Using UPET with PET-OMAD-S, we search for the strain along [001] under uniaxial stress giving Al3InN4 (Cm) a transverse strain of -0.126 %, within 0.030 %. Only the settings -1, -0.5, +0.5 and +1 % are available for runs.

First, at -0.5 %: 0.130 %. Next comes +1 %, chosen because a crystal that is stretched in one direction usually shrinks across it and the value so far is too high. This run gives -0.267 %. The linear estimate from the last two runs is about +0.47 %. At +0.5 %, the nearest setting available, the result is -0.134 %. The target of -0.126 % is thus met within the tolerance after three runs.